**Matching a target band gap among crystals of four elements**

Among 12 crystals of four elements, a crystal with a band gap of 3.3 eV, within 0.2 eV, was sought. Candidates were calculated one after another with PBEsol in the unnamed code.

Earlier calculations had already given the formation energy of every candidate. These values were as follows.

\begin{tabular}{lr}
\hline
candidate & formation energy (eV/atom) \\
\hline
ZrSiGe2O8 (P3m1) & -2.274 \\
Ti3Mo3C2O4 (P-3m1) & -1.023 \\
Fe2SnPbO6 (P4/mmm) & -1.175 \\
Ge3TeSeS (Cm) & -0.195 \\
HfTiPb2O6 (Pmm2) & -2.467 \\
Mg2TaAlO6 (Fm-3m) & -2.538 \\
Ba2Nb3PbO9 (P4/mmm) & -2.657 \\
Cs2LiGaF6 (P-3m1) & -2.850 \\
NaLaHf2O6 (Imm2) & -3.281 \\
Zn2Cd3HgTe6 (P1) & -0.344 \\
Li2CdGeO4 (Pmn2\_1) & -1.808 \\
Mg2ZrHfO6 (P4/mmm) & -2.586 \\
\hline
\end{tabular}

The choice of candidates followed earlier results for crystals of four elements, in which a higher formation energy mostly came with a smaller band gap.

First, Cs2LiGaF6 was calculated, giving 6.4 eV. Since the value was above the target, the search moved to a higher formation energy with Fe2SnPbO6, at -1.175 eV/atom, which gave 0.0 eV. A linear estimate through the last two results suggested a formation energy near -2.039 eV/atom. The nearest remaining candidate, Li2CdGeO4 at -1.808 eV/atom, yielded 2.5 eV. The linear estimate from the last two results pointed to a formation energy of about -2.011 eV/atom, and ZrSiGe2O8, whose formation energy was -2.274 eV/atom, came closest of the remaining crystals. It gave 3.2 eV. With this result, the crystal that had been sought was found after four runs.